Using GLLB-SC in GPAW, I searched for the biaxial strain in the (001) plane that brings the minimum direct gap of Cs2PtCl6 (Fm-3m) to 3.470 eV, within 0.007 eV. I took the crystal structures as relaxed with PBEsol and did not relax them again. Runs can be done at -1.5, 0, +0.75 and +1.5 % and at no other setting.

At +0.75 %, the first run gave 3.599 eV.

The result lies above the target, but one run says nothing about the direction, so I added a run at +1.5 %. That gave 3.603 eV.

This took the value further from the target. I went the other way, to -1.5 %, and got 3.472 eV.

Since this lies within the tolerance, no further runs were needed. The search took three runs in total.